Searching over the pressure for a target volume per atom in WS2 (R3m)

Here the aim is to adjust the pressure until the volume per atom of WS2 (R3m) comes within 0.050 Å³ of 16.887 Å³. Each run is a calculation with PBE+D3(BJ) in VASP 6.6.1. In the present case, a calculation can be run at 0, 1.5, 3 and 4.5 GPa only.

To begin with, we try 0 GPa, and the result is 17.365 Å³.

The value so far is too high. We know that pressure lowers the volume per atom, so the next setting to try is 1.5 GPa. It gives 16.913 Å³.

Since this value is close enough to the target of 16.887 Å³, the search is complete. It took two runs.